The strain along [001] under uniaxial stress needed for a target uniaxial stress in CaNiSi2O6 (C2/c)

Goal: find the strain along [001] under uniaxial stress that brings the uniaxial stress of CaNiSi2O6 (C2/c) to -3.066 GPa, give or take 0.300 GPa. Method: PBE, code: VASP. The setup allows runs at -2, -1, +1 and +2 % and at nothing in between.

We start at +2 % and get 3.056 GPa. Our last value was too high, and since more stretching needs more tensile stress, we know where to look next. The run at -1 % gives -1.556 GPa. A linear estimate from the last two runs points to about -2.0 %. We run at the closest available setting, -2 %, and get -3.110 GPa. That is close enough to -3.066 GPa to count, so the search ends after three runs.

For reference, here are all the runs from this entry, in the order they were done.

| strain (%) | uniaxial stress (GPa) |
|---|---|
| 2 | 3.056 |
| -1 | -1.556 |
| -2 | -3.110 |